**Finding the right elastic constant C12 among crystals that contain nickel**

Which of 9 crystals that contain nickel has an elastic constant C12 of 84.88 GPa, to within 4.00 GPa? To find out, the elastic constant C12 is calculated for one candidate at a time with PET-OMat-S in UPET. Here are the candidates alongside their volume per atom, as found in earlier calculations.

| candidate | structure | volume per atom (Å³) |
|---|---|---|
| Al3InNi4 | Im-3m | 12.98 |
| LiLaNi | P-62m | 20.42 |
| Ti4Ni3P8 | P-4m2 | 13.55 |
| ZnNiSb2 | P-3m1 | 20.23 |
| NiCuSn | P3m1 | 15.99 |
| MnNi5Pd6 | P4/mmm | 13.16 |
| Al6NiPt | P-6m2 | 15.59 |
| Co2Ni9Pt | P4/mmm | 11.25 |
| Co7Ni | Fm-3m | 10.84 |

Previous results for crystals that contain nickel suggest a useful rule: where the volume per atom is larger, the elastic constant C12 is mostly lower. The search makes use of this.

For Co7Ni, the first crystal calculated, the elastic constant C12 is 134.68 GPa.

The last result is too high. Going to a larger volume per atom means Al6NiPt, with 15.59 Å³, and its result is 164.88 GPa.

Al6NiPt goes the wrong way, which shows that the volume per atom alone does not decide the outcome. The search continues. To bring the value down, the next choice has a larger volume per atom: LiLaNi, at 20.42 Å³, giving 27.07 GPa.

Too low, so we turn to a smaller volume per atom, choosing NiCuSn (15.99 Å³), which gives 87.56 GPa.

With 87.56 GPa, NiCuSn hits the target of 84.88 GPa, after four runs in total.